The search covers 8 crystals with the cubic perovskite structure that contain oxygen and seeks a mean nearest-neighbour distance of 1.98 Å, within 0.01 Å. Each step is one SG4 calculation in VASP.

The mean atomic mass of each candidate is already known:

| candidate | mean atomic mass (u) |
|---|---|
| BaGeO3 | 51.6 |
| SrSnO3 | 50.9 |
| BaPbO3 | 78.5 |
| SrGeO3 | 41.6 |
| CaGeO3 | 32.1 |
| BaSnO3 | 60.8 |
| SrSiO3 | 32.7 |
| BaZrO3 | 55.3 |

Guide: among crystals with the cubic perovskite structure that contain oxygen, earlier results link a higher mean atomic mass with a larger mean nearest-neighbour distance in most cases. First candidate: BaGeO3, with 2.11 Å. To lower the result, the next crystal has a lower mean atomic mass: SrSiO3, 32.7 u, giving 1.98 Å. This crystal meets the target 1.98 Å, and the search ends.